Sought is the biaxial strain in the (010) plane at which TaWN2 (Pmm2) has a density of 15.090 g/cm³, within 0.030 g/cm³. Calculations with PBE in VASP 6.6.1 are used. Runs are restricted to 0, +1, +2 and +3 %, and no other settings can be used.

The calculation at 0 % yields 15.318 g/cm³. It is known that stretching a crystal usually lowers its density. With the current value too high, +1 % was therefore chosen next, and 15.108 g/cm³ was obtained. With this, 15.090 g/cm³ is matched within the tolerance after two runs, and the search is closed.